Searching films that contain gallium for a target electron affinity

The search is for a crystal among 10 films that contain gallium whose electron affinity is 3.856 eV, within 0.040 eV. Candidates are calculated one at a time with revPBE+D3(BJ) in CP2K 2026.2. The structures entering these calculations are those obtained earlier by relaxation with PBEsol.

The table below lists the band gap of each candidate, taken from calculations made earlier.

```
candidate,crystal structure,film,band gap (eV)
Ga2InN3(100),Cmc2_1,5.0 Å,1.262
GaN(10-10),wurtzite,11.0 Å,1.704
La2AlGaO6(100),I4/m,5.4 Å,3.446
GaAlAs2(11-20),R3m,10.1 Å,0.797
Ga3InAs2P2(010),Cm,8.0 Å,1.220
Ga2O3(100),C2/m,6.0 Å,2.359
GaAlP2(010),Pmc2_1,6.7 Å,1.853
Ga2Se3(010),–,"12 Å, Se at the surface",1.344
GaIn3AsN3(11-20),P3m1,3.6 Å,1.467
AlGa2In2P5(11-20),R3m,6.0 Å,0.591
```

Since earlier results for films that contain gallium mostly pair a larger band gap with a smaller electron affinity, the candidates are chosen accordingly.

For Ga2InN3(100), the first candidate, the calculated electron affinity is 4.582 eV. This is too high, so a crystal with a larger band gap comes next: GaAlP2(010), with a band gap of 1.853 eV. It gives 3.639 eV. A linear estimate from the last two results places the target near a band gap of 1.717 eV. The closest remaining candidate is GaN(10-10), at 1.704 eV, which yields 3.861 eV. This crystal is therefore the one sought, and the search ends.